# Screening crystals of space group R3 for a target density

This memo reports a search among 8 crystals of space group R3 for one with a density of 8.339 g/cm³, to within 0.100 g/cm³. Candidates are calculated one after another with PBEsol using the unnamed plane-wave code. Each candidate's mean atomic mass is available beforehand, as listed here.

| candidate | mean atomic mass (u) |
|---|---|
| Sc3InO6 | 34.6 |
| TiMn3O6 | 30.9 |
| HfTiZn2O6 | 45.3 |
| LiTa2AgO6 | 57.3 |
| Cd2GeSnO6 | 51.2 |
| AlGa4InN6 | 42.1 |
| Li2BiPO6 | 35.0 |
| KNaSb2O6 | 40.2 |

As earlier results for crystals of space group R3 show, a higher mean atomic mass usually means a higher density. Candidates are chosen with this in mind.

A first calculation for KNaSb2O6 returns 4.583 g/cm³. Since the result falls short, LiTa2AgO6 is chosen for its higher mean atomic mass of 57.3 u. Result: 8.333 g/cm³. The crystal meets the requirement, so no further candidates are checked. Total: two runs.